### Looking for a target band gap among films that contain gallium

Take 9 films that contain gallium. We're looking for a band gap of 1.4 eV, to within 0.1 eV. We compute one candidate at a time, with PBE in GPAW 26.7.0.

The table below shows the mean nearest-neighbour distance for each candidate. We have these from earlier calculations.

| candidate | crystal structure | film | mean nearest-neighbour distance (Å) |
|---|---|---|---|
| GaTlTeSe(100) | P4/mbm | 8.5 Å | 2.7173 |
| AlGa(10-10) | R-3m | 5.0 Å | 2.6482 |
| Al3Ga(010) | C2/m | 11.7 Å | 2.8176 |
| AlGa2Sb2As(11-20) | P3m1 | 4.3 Å | 2.5440 |
| GaCo2Sn(110) | P4/mmm | 8.6 Å | 2.5248 |
| Ga2Co(001) | P4/mmm | 5.7 Å | 2.5253 |
| GaCuTe2(110) | I-42d | 4.3 Å | 2.5590 |
| GaInS3(010) | Cm | 7.7 Å | 2.3011 |
| AlGaS3(100) | C2/m | 22.7 Å | 2.3311 |

For films that contain gallium, a larger mean nearest-neighbour distance mostly goes with a smaller band gap. That is what earlier results show. So it guides our choice.

We start with AlGa(10-10). Its band gap comes out at 0.0 eV. Below target. Next is GaInS3(010), whose mean nearest-neighbour distance is smaller, at 2.3011 Å. We get 1.9 eV. Put a straight line through the last two results. It puts the target at a mean nearest-neighbour distance of about 2.3924 Å. Of those left, AlGaS3(100) comes closest, at 2.3311 Å. It gives 1.4 eV. 1.4 eV for AlGaS3(100). That's close enough to 1.4 eV, and we stop after three runs.